Of 11 crystals that contain oxygen, one is sought whose density is 7.907 g/cm³, within 0.200 g/cm³. Runs use PBE+U in VASP 6.6.1, one candidate after another.

The mean atomic mass of each candidate is already known and is listed below.

| candidate | mean atomic mass (u) |
|---|---|
| BaTiAl2O6 (R32) | 33.52 |
| HfTiPb2O6 (Fm-3m) | 73.68 |
| CsLiMoO4 (F-43m) | 42.83 |
| TiSiSn2O8 (I-4m2) | 36.78 |
| PbZrO3 (cubic perovskite) | 69.28 |
| Si2SnCO8 (P-4m2) | 26.24 |
| ScAlCu2O4 (P-3m1) | 32.88 |
| PbTiO3 (Amm2) | 60.61 |
| Zr2HfTiO8 (P-42m) | 44.73 |
| NaLaTi2O6 (P4/mmm) | 35.36 |
| CdAl2O4 (spinel) | 32.91 |

Earlier results suggest a rule for crystals that contain oxygen. Those with a higher mean atomic mass mostly show a higher density, and the next candidate is picked accordingly. CsLiMoO4 is calculated first and gives 3.212 g/cm³. Below the target, so the search moves to a higher mean atomic mass. HfTiPb2O6, with 73.68 u, gives 9.092 g/cm³. Linear estimate from the last two results: a mean atomic mass of about 67.46 u. The closest remaining candidate is PbZrO3, at 69.28 u. It gives 7.838 g/cm³. This crystal is the one sought. The search is complete after three runs.